I wanted to find the biaxial strain in the (001) plane at which Na3LiNb4O12 (C2) has a minimum direct gap of 3.741 eV, give or take 0.009 eV, and used PBEsol in the unnamed code to get there. The only settings I can do runs at are -1.5, -0.75, 0, +0.75 and +1.5 %.

I started at 0 % and got 3.879 eV. The value is above the target, and with a single point I can't tell the direction, so I tried +0.75 % next, which gives 3.820 eV. From a linear estimate on the last two runs, the target should be at about +1.75 %. I went with +1.5 %, the nearest option, and it gives 3.741 eV. Since this is within the tolerance, I ended the search here.